Using r2SCAN in GPAW, we search for the biaxial strain in the (001) plane at which the band gap of K2Se (antifluorite) equals 2.428 eV within 0.007 eV. The settings you can choose from are 0, +1.2, +2.4 and +3.6 %, and nothing in between can be run.

Our first run is at 0 %. The result is 2.572 eV.

With +1.2 %, the next run gives 2.525 eV. This is the only direction left, because the first run used the last setting at one end of the range and its value was too high.

The linear estimate from the last two runs is about +3.7 %. Of the available settings, +3.6 % is nearest. It gives 2.429 eV.

The result is within the tolerance, and the search is finished after three runs.